For WMoSi2Ge2 (P4mm), the question was which strain along [110] under uniaxial stress would bring the density to 9.165 g/cm³, within 0.007 g/cm³. Runs with PBE in GPAW were made to settle it. Calculations were limited to the settings -0.5, 0, +0.5 and +1 %.

A first run was made at 0 %. It gave 9.177 g/cm³.
The result so far was too high. Since stretching a crystal usually lowers its density, the next run used +0.5 %, which gave 9.144 g/cm³.
We found that the target of 9.165 g/cm³ fell between the results for 0 % and +0.5 %, which were adjacent settings. Neither was within the tolerance. The best available setting was therefore 0 %, with 9.177 g/cm³, and a straight line between the two results suggested about +0.18 %.